Search over strain along [1-100] under uniaxial stress for a set density in W3Te4Se2 (P3m1)

Question: which strain along [1-100] under uniaxial stress brings the density of W3Te4Se2 (P3m1) to 9.23 g/cm³, within 0.01 g/cm³? Method: rev-vdW-DF2 in VASP. The settings that can be computed are -1.6, -0.8, 0, +0.8 and +1.6 %.

The first run, at 0 %, gives 9.18 g/cm³. A value that is too low calls for a change of setting. It is known that stretching a crystal usually lowers its density. This points to -0.8 %. With -0.8 %, the value is 9.23 g/cm³. That is within the allowed distance from 9.23 g/cm³. The search is complete.